Finding the biaxial strain in the (010) plane that gives W3MoS8 (Pmm2) a target band gap

For W3MoS8 (Pmm2), find the biaxial strain in the (010) plane that gives a band gap of 0.84 eV, to within 0.01 eV. You compute each setting with PBE+D3(BJ) in VASP. Only the settings -3.6, -2.4, -1.2 and 0 % are available for runs.

Run one uses 0 % and returns 0.82 eV.

Since the first run sits at an end of the available range and falls short of the target, the search continues on the one side that is left. The next run uses −1.2 % and gives 0.84 eV. That meets the target within the tolerance. The search ends here, after two runs.